### TaVO5 (I4mm): setting the mean nearest-neighbour distance by pressure

Goal of this search: a mean nearest-neighbour distance of 1.784 Å for TaVO5 (I4mm), with a tolerance of 0.001 Å. The setting varied is pressure. Calculations use PBEsol in GPAW 26.7.0. The choice of settings is fixed. Calculations can be done at 0, 2, 4 and 6 GPa, and at no other values.

First try: 0 GPa. This gives 1.801 Å. We know that pressure usually brings the atoms closer together. The current value is too high. This points to 2 GPa as the next setting. The result is 1.793 Å. The linear estimate from the last two runs is 4.2 GPa. Nearest to that is 4 GPa, which gives 1.784 Å. The result matches 1.784 Å within the tolerance. We stop here.